Which of 9 crystals of space group Imma that contain indium has a mean nearest-neighbour distance of 2.98 Å, within 0.04 Å? We calculate the mean nearest-neighbour distance for one candidate at a time, with PET-OMat-S in UPET 0.3.1.

Each candidate comes with a known mean atomic mass, listed below.

| candidate | mean atomic mass (u) |
|---|---|
| YZnIn | 90 |
| ZnInPt | 125 |
| ZnAlInO4 | 39 |
| CaAlIn | 61 |
| ScAlGaInN4 | 39 |
| MgGaInO4 | 39 |
| MnAlInCo | 64 |
| InGaZnO4 | 45 |
| AlInCdO4 | 45 |

We draw on earlier results for crystals of space group Imma that contain indium. In these, a higher mean atomic mass mostly means a larger mean nearest-neighbour distance. That steers the choice.

1. We start with InGaZnO4. The result is 2.05 Å.
2. Below the target. Next comes YZnIn, with a higher mean atomic mass of 90 u. It gives 2.99 Å.

This crystal meets the target. No further calculation is needed.